The aim is to find, among 14 crystals of space group P4/nbm, a crystal whose formation energy equals -3.14 eV/atom to within 0.10 eV/atom. Candidates are evaluated successively by PBEsol calculations with Quantum ESPRESSO 7.5.

The volume per atom of each candidate, known from earlier calculations, is listed below.

```
candidate,volume per atom (Å³)
ZnGa4,17.616
ZrHfO4,10.825
ZrTiO4,10.372
AlGa4,18.275
MnNiBr4,22.883
Ga4Pb,21.350
MnNiCl4,19.054
PtPb4,26.534
YNbO4,11.930
Ga4In,20.101
ZrSiO4,9.669
ZrGeO4,10.257
LaAl6,20.171
MnNiF4,11.035
```

The choice of the next candidate is informed by earlier results for crystals of space group P4/nbm, in which the formation energy tends to be higher where the volume per atom is larger.

The first candidate is MnNiBr4, with a calculated formation energy of -0.42 eV/atom. With the result too high, MnNiF4 is selected for its smaller volume per atom (11.035 Å³). Its calculated value is -1.81 eV/atom. This result is too high, so a crystal with a smaller volume per atom is chosen next: ZrSiO4, with a volume per atom of 9.669 Å³. It gives -3.14 eV/atom. This crystal is therefore the one sought, and the search ends after three runs.